### Searching crystals that contain sulfur for a chosen bulk modulus

Goal: among 9 crystals that contain sulfur, find one whose bulk modulus is 58.91 GPa within 2.00 GPa. Method: PET-MAD-S 1.6 calculations in UPET, one candidate after another. Before choosing, we collect what is already known. Earlier calculations provide the volume per atom for each candidate:

```
candidate     structure  volume per atom (Å³)
In4Cu4Se5S3        Imm2                 23.25
CdCu2SnSe2S2       Amm2                 22.84
TaNbS2F4         P4/mmm                 19.42
Zn2CdHgS4            Cm                 22.52
Hf2Pt2SeS7           Cm                 21.87
Zr4SeS7             R3m                 24.30
Ag2SbPS6             Cm                 23.66
Pb5SeS4            C2/m                 27.30
HfTiS4               Pc                 18.55
```

Among crystals that contain sulfur, a larger volume per atom mostly goes with a lower bulk modulus, as earlier results show. We use this to choose among the candidates. The first calculation is for Ag2SbPS6 and gives 15.98 GPa. This is too low, so the next candidate should have a smaller volume per atom. We take TaNbS2F4, whose volume per atom is 19.42 Å³. It gives 107.74 GPa. From the last two results, a straight line points to a volume per atom near 21.68 Å³. Hf2Pt2SeS7 is nearest among those left, with 21.87 Å³, and gives 43.50 GPa. No crystal was found. To see why the search stops, compare two facts. First, the results so far and the search rule require a volume per atom between 19.42 Å³ and 21.87 Å³. Second, none of the candidates not yet tried lies in that range. The result nearest to the range was 43.50 GPa, for Hf2Pt2SeS7.